### Screening crystals of two elements for a target minimum optical phonon frequency

This search looks for a crystal with a minimum optical phonon frequency of 58 cm⁻¹, within 7 cm⁻¹, among 16 crystals of two elements. Each candidate in turn gets an r2SCAN calculation in VASP 6.6.1.

The table below collects the volume per atom of the candidates from earlier calculations.

| candidate | structure | volume per atom (Å³) |
|---|---|---|
| MgIn2 | I4/mmm | 23.8 |
| CdS | P6_3mc | 25.5 |
| K3Sb | Fm-3m | 37.8 |
| PtAs2 | Pa-3 | 18.1 |
| FeNi3 | Cu3Au type | 10.8 |
| Cd2Pb | antifluorite | 29.0 |
| In2Ag | antifluorite | 24.2 |
| Pd3Se2 | R32 | 18.9 |
| NbAl | WC type | 17.2 |
| SiC | P6_3mc | 10.3 |
| SiC | P-3m1 | 10.6 |
| Rb2Te | antifluorite | 52.2 |
| Si3N4 | I-43d | 9.5 |
| In2Co | P4/mmm | 19.2 |
| PtRu3 | Cu3Au type | 14.0 |
| Nb2C | CdI2 type | 14.1 |

Earlier results for crystals of two elements show that those with a larger volume per atom mostly have a lower minimum optical phonon frequency. This guides the choice of the next candidate.

For the first candidate, Cd2Pb, the calculation yields a minimum optical phonon frequency of 77 cm⁻¹.

Since the value is too high, the next choice is K3Sb, with a larger volume per atom of 37.8 Å³. The calculation returns 62 cm⁻¹.

That identifies the crystal in question, which ends the search after two runs.